We look for a crystal among 11 crystals that contain silicon whose density is 5.686 g/cm³, to within 0.300 g/cm³. Each candidate is calculated in turn, using PBE in GPAW 26.7.0. For every candidate, the mean atomic mass is known in advance. It is listed below.

| candidate | structure | mean atomic mass (u) |
|---|---|---|
| W2MoSi6 | Immm | 70.2 |
| LuInSi2O7 | C2 | 41.6 |
| Mo3Si | Pm-3n | 79.0 |
| Nb2Si2Ge3C | Fmm2 | 59.0 |
| Pt4Si3Ge | Pm | 117.2 |
| Ni3PtSi3Ge | Pm | 66.0 |
| Si5GeSn2 | Pm | 56.3 |
| PdPt3SiGe | Pmma | 132.1 |
| HgSiSb2 | R3m | 118.0 |
| VWSi4 | C2/m | 57.9 |
| V4W4Si3Sn | P-43m | 95.2 |

The choice of candidates follows a trend seen in earlier results for crystals that contain silicon. In these, a higher mean atomic mass usually comes with a higher density.

Candidate one is HgSiSb2. Its calculated density is 6.104 g/cm³. The target is lower than this result. A candidate with a lower mean atomic mass is therefore chosen. Pt4Si3Ge, at 117.2 u, gives 12.320 g/cm³. For Pt4Si3Ge, the result went the wrong way. The mean atomic mass alone does not determine the outcome. Since the value is too high, the next candidate should have a lower mean atomic mass. For VWSi4 (57.9 u), the result is 7.209 g/cm³. Too high, so we move to a lower mean atomic mass. The candidate is LuInSi2O7, at 41.6 u. The calculation yields 5.439 g/cm³. This crystal fulfils the target of 5.686 g/cm³. The search is complete.